MnFeCo2 (P2/m): biaxial strain in the (010) plane required for a given density

We look for the biaxial strain in the (010) plane at which MnFeCo2 (P2/m) has a density of 8.57 g/cm³, within 0.02 g/cm³. The runs use PBEsol in VASP 6.6.1. The set of settings for which results can be obtained is limited to -1.2, 0, +1.2 and +2.4 %.

Starting at −1.2 % gives 8.82 g/cm³.

With the value too high, the next setting is chosen on the side indicated by physics: stretching a crystal usually lowers its density. This gives +1.2 %, with the result 8.56 g/cm³.

The tolerance is met, so no further run is needed.

By interpolation between the runs, 8.57 g/cm³ lies at about +1.11 %.